**Finding the thickness of a film with (100) faces that gives RuAs2 (Pnnm) a chosen mean nearest-neighbour distance**

We want to find the thickness of a film with (100) faces at which RuAs2 (Pnnm) has a mean nearest-neighbour distance of 2.379 Å, give or take 0.002 Å. To find it, we run PET-MAD-S 1.6 calculations in UPET. The available settings are limited to 5.4, 8.1, 10.9 and 13.6 Å.

We start at 13.6 Å and get 2.425 Å. The first run already used a setting at one end of the range, and its result came out too high. That leaves only the settings on one side, so the next run uses 10.9 Å, which gives 2.417 Å.

The change helped but fell short, so we continue in the same direction to 8.1 Å, which yields 2.406 Å. The step was in the right direction, so we keep going and run at 5.4 Å. The result is 2.379 Å. This is close enough to the target, and no further runs are needed.

Here is a summary of all the runs above, kept in the order in which they were carried out.

| thickness (Å) | mean nearest-neighbour distance (Å) |
|---|---|
| 13.6 | 2.425 |
| 10.9 | 2.417 |
| 8.1 | 2.406 |
| 5.4 | 2.379 |